Finding the biaxial strain in its plane that gives Ge2Sn2P2IBr (single layer) a chosen band gap

We look for the biaxial strain in its plane at which the band gap of Ge2Sn2P2IBr (single layer) reaches 1.45 eV within 0.01 eV, and answer this with HSE06 calculations in VASP. We use crystal structures that were relaxed beforehand with PBEsol. Calculations are possible at -1.5, -0.75, 0 and +1.5 % and at no intermediate or further settings.

The search begins at 0 %, where the result is 1.38 eV.
The result falls short of the target, but one run alone does not indicate the direction. A second run at -1.5 % gives 1.22 eV.
This moves away from the target, so the next run lies on the other side, at +1.5 %. It gives 1.45 eV.
With this value inside the tolerance, no further run is needed.